Using VASP and PBEsol, we search for the share of Cu replaced by Ag at which CuI (zinc blende) reaches a bulk modulus of 48.94 GPa within 0.70 GPa. Calculations are available only at the following settings: 0, 25, 50, 75 and 100 %.

We begin at 25 % and obtain 45.10 GPa. Because the result is too low and one run gives no direction, we add a run at 50 %, which yields 40.94 GPa. Fitting a straight line to the last two results puts the target at roughly 2 %. Running at 0 %, the nearest setting, gives 49.35 GPa. This is within the tolerance, so the search ends.